We look among 12 crystals of three elements for one with a minimum direct gap of 1.530 eV, within 0.100 eV. The minimum direct gap is calculated for one candidate at a time, with HSE06 in VASP. Structural relaxation was done separately, with r2SCAN.

Below, each candidate appears with its known mean atomic mass.

```json
[
  {"candidate": "Rb2TiCl6 (Fm-3m)", "mean atomic mass (u)": 47.9},
  {"candidate": "Ta2PdO6 (P-42_1m)", "mean atomic mass (u)": 62.7},
  {"candidate": "GaAl3N4 (R3m)", "mean atomic mass (u)": 25.8},
  {"candidate": "VCu3O4 (I-42m)", "mean atomic mass (u)": 38.2},
  {"candidate": "KMgF3 (cubic perovskite)", "mean atomic mass (u)": 24.1},
  {"candidate": "ZnSnO3 (R3c)", "mean atomic mass (u)": 46.4},
  {"candidate": "B6AsP5 (Cm)", "mean atomic mass (u)": 24.6},
  {"candidate": "Cs2PdI6 (I4/mmm)", "mean atomic mass (u)": 126.0},
  {"candidate": "TaRuBi (half-Heusler)", "mean atomic mass (u)": 163.7},
  {"candidate": "TaVO5 (Pm)", "mean atomic mass (u)": 44.6},
  {"candidate": "TiZnBr6 (R-3)", "mean atomic mass (u)": 74.1},
  {"candidate": "Ba3PtO4 (I4/mmm)", "mean atomic mass (u)": 83.9}
]
```

For crystals of three elements, mean atomic mass and minimum direct gap mostly move in opposite directions in earlier results. A higher mean atomic mass therefore suggests a smaller minimum direct gap.

The search begins with Ba3PtO4, which gives 3.156 eV. This is too high, so a crystal with a higher mean atomic mass is next: Cs2PdI6, with 126.0 u. It gives 1.523 eV. The tolerance is met. The search is complete after two runs.